Among 12 platinum-doped crystals that contain nickel, we look for one whose substitution energy lies within 0.030 eV of -0.953 eV. The calculations use MACE 0.3.16 at the MACE-MPA-0 level, one candidate at a time. For reference, the table below lists the change in volume per atom of every candidate, taken from earlier calculations.

| candidate | crystal structure | defect | change in volume (%) |
|---|---|---|---|
| CoNiSi4 | P4/mmm | Pt-doped, cell of 24 atoms | 2.49 |
| Fe3Ni20B6 | Fm-3m | Pt-doped, cell of 29 atoms | 1.98 |
| Ni9Sn2Sb | P4/mmm | Pt-doped, cell of 48 atoms | 0.97 |
| FeNi2 | I4/mmm | Pt-doped, cell of 27 atoms | 1.67 |
| HfNi5 | F-43m | Pt-doped, cell of 24 atoms | 2.04 |
| HfNi2Si2 | I4/mmm | Pt-doped, cell of 25 atoms | 1.69 |
| AlNi | R-3m | Pt-doped, +1.6% biaxial strain in the (0001) plane, cell of 32 atoms | 0.81 |
| Nb4NiSi | P4/mcc | Pt-doped, cell of 24 atoms | 1.50 |
| Ni4W | I4/m | Pt-doped, cell of 30 atoms | 1.52 |
| GaNi6Si | P4/mmm | Pt-doped, cell of 32 atoms | 1.75 |
| In3Ni2 | P-3m1 | Pt-doped, cell of 30 atoms | 1.25 |
| TiNiSi4 | P4/mmm | Pt-doped, cell of 24 atoms | 1.80 |

In earlier results for platinum-doped crystals that contain nickel, crystals whose change in volume per atom is larger mostly have a substitution energy that is higher as well. This trend steers the search. We begin with Pt-doped Fe3Ni20B6, which gives 0.024 eV. As the value exceeds the target, a crystal with a smaller change in volume per atom is chosen next. This is Pt-doped AlNi, at 0.81 %, and the result is -0.947 eV. The value is close enough to -0.953 eV, so this is the crystal required.